Looking for a crystal with a chosen longitudinal speed of sound among crystals that contain aluminium

My aim was to find a crystal among 13 crystals that contain aluminium with a longitudinal speed of sound of 6.700 km/s, allowing a deviation of 0.200 km/s. Each candidate was calculated separately with MACE-MPA-0 in MACE 0.3.16.

From earlier calculations, I already knew the mean nearest-neighbour distance of each candidate. These values are listed here:

```
candidate	structure	mean nearest-neighbour distance (Å)
Al5InWO12	P1	1.907
AlIn5N6	P31m	2.066
Al2GaIn3Sb3As3	Pm	2.599
ZnAl6In3	P1	2.772
Ti2AlNiCu12	Fmm2	2.550
Al6NiAg3	P-3m1	2.563
Ti4AlN5	C2/m	2.059
La2ScAlO6	R-3	2.043
YSc3AlN5	R3m	2.240
TiAl2Rh	P4/mmm	2.742
La2AlGaO6	P4/mmm	2.070
Al3SbAs2	Imm2	2.503
AlGa5N6	P31m	1.938
```

Since earlier results for crystals that contain aluminium show that a larger mean nearest-neighbour distance mostly means a lower longitudinal speed of sound, I used the mean nearest-neighbour distance to decide where to look next.

The search started with Al5InWO12, whose longitudinal speed of sound turned out to be 7.293 km/s. This was too high, so I chose a crystal with a larger mean nearest-neighbour distance next: La2ScAlO6, whose mean nearest-neighbour distance is 2.043 Å. It gave 6.638 km/s. I took this crystal as the answer, having made two runs.